# Tuning the share of Cl replaced by Br to reach a chosen band gap in LiCl (rock salt)

Which share of Cl replaced by Br brings the band gap of LiCl (rock salt) to 7.683 eV? We accept anything within 0.080 eV. To find out, we run PBE0@PBE in GPAW. Before these calculations, the crystal structures had been relaxed. The method for that was PBEsol. The catch is that runs exist for 0, 25, 50, 75 and 100 % and for nothing in between.

The search begins at 0 %, which gives 8.670 eV. With the extreme setting yielding an excessive value in the first run, the remaining candidates all lie on a single side. The subsequent calculation at 25 % returns 8.167 eV. Use the last two points for a linear estimate. That gives about 49 %. The available setting nearest to it is 50 %, with 7.694 eV. This is close enough to 7.683 eV. We are done, after three runs.